Candidates from single layers with a prescribed electron affinity

The aim of this search is to identify, among 8 single layers, one whose electron affinity equals 4.944 eV to within 0.050 eV. Each candidate was calculated individually with VASP at the r2SCAN level. All calculations used structures that had been relaxed beforehand with PBE. For reference, the values of band gap obtained in earlier calculations are summarised below for all candidates.

```
candidate   band gap (eV)
ZrSnS4                0.6
ZnO                   1.1
Sb2S3                 1.4
Hf3Se5S               1.0
Zn2CdHgCl8            3.1
NiPS3                 0.8
Si2AsP                2.1
Sc2Ge2S5              1.2
```

Earlier results for single layers show that those with a larger band gap mostly have a smaller electron affinity, and this trend was used to guide the choice of candidates.

We began with Zn2CdHgCl8, obtaining an electron affinity of 4.806 eV. The value lies below the target. The next candidate, Si2AsP, has a smaller band gap of 2.1 eV and yields 3.819 eV. The calculation for Si2AsP runs counter to the rule of thumb, indicating that factors other than the band gap also play a role. Since the result is too low, a candidate with a smaller band gap was selected, namely ZnO (1.1 eV), which gives 3.289 eV. The result for ZnO moved away from the target, contrary to the rule of thumb, so the band gap is evidently not the only factor. Being below the target, this result points to a smaller band gap. NiPS3, with 0.8 eV, was therefore calculated next and gives 4.930 eV. This crystal is therefore the one sought, and the search ends here.